A target band gap of 6.81 eV, with a tolerance of 0.02 eV, is set for KMgF3 (cubic perovskite). The required biaxial strain in the (001) plane is located by calculations with PBE in GPAW. Runs are restricted to -1.6, -0.8, 0, +0.8 and +1.6 %.

The initial calculation is performed at 0 % and yields 6.97 eV. A second run at -1.6 % is needed, because the first value is too high and one run gives no direction. It yields 7.11 eV. By linear estimate, the target should be reached at about +1.83 %. The next run is therefore made at +1.6 %, which gives 6.81 eV. The tolerance is met, and the search is concluded after three runs.

All runs described above are listed below in the order in which they were made.

```
strain (%)  band gap (eV)
0                    6.97
-1.6                 7.11
1.6                  6.81
```